From a set of 12 crystals of two elements, a crystal with a density of 18.2 g/cm³ is sought, with a tolerance of 0.6 g/cm³. The density is computed for one candidate at a time using HISS+SOC in the unnamed code.

Each candidate is listed below together with its mean atomic mass, which is already known.

| candidate | mean atomic mass (u) |
|---|---|
| Ta3Ir (Pm-3n) | 183.77 |
| V3Mo (P4/mmm) | 62.19 |
| HfS2 (Pca2_1) | 80.87 |
| CdO (wurtzite) | 64.20 |
| TaP (I4_1md) | 105.96 |
| ZrTe (NiAs type) | 109.41 |
| Ta3Pd (Pm-3n) | 162.32 |
| CdF2 (fluorite) | 50.14 |
| Ta3Pt (Pm-3n) | 184.48 |
| CaF2 (fluorite) | 26.02 |
| BeO (rock salt) | 12.51 |
| SnS2 (Pbcn) | 60.94 |

The selection of candidates is guided by earlier results for crystals of two elements, in which a higher mean atomic mass mostly goes with a higher density.

1. The first calculation is carried out for TaP and yields a density of 11.4 g/cm³.
2. As the result is too low, a candidate with a higher mean atomic mass is taken next. For Ta3Ir (183.77 u), the calculation gives 18.2 g/cm³.

This crystal meets the criterion, and no further candidates need to be examined.